**Adjusting the biaxial strain in the (11-20) plane to reach a target median optical transition energy in ZnGeO3 (R-3)**

We look for the biaxial strain in the (11-20) plane at which ZnGeO3 (R-3) has a median optical transition energy of 9.43 eV. A result within 0.01 eV of this counts as a match. All runs use PBEsol in VASP. We cannot choose any setting we like here. The only ones we can run are -2.25, -1.5, -0.75 and 0 %.

As a starting point we choose 0 %, and the calculation gives 9.33 eV. A value that is too low at an extreme setting narrows the search a good deal: only the settings on one side are left. Following this, we move on to −0.75 %. The calculation gives 9.43 eV. Because this is within the tolerance, the search is finished after two runs.